## Locating the pressure that yields a desired volume per atom for Ir3Ru4 (P3m1)

At which pressure does the volume per atom of Ir3Ru4 (P3m1) reach 13.66 Å³, within 0.02 Å³? We answer this with PBEsol calculations in VASP. Calculations are available only at 0, 3, 6 and 12 GPa.

The first run, at 6 GPa, gives 13.44 Å³.

The value obtained so far is too low. It is known that pressure lowers the volume per atom, so the search moves to 0 GPa and obtains 13.65 Å³. The search is complete after two runs, since this value matches the target within the tolerance.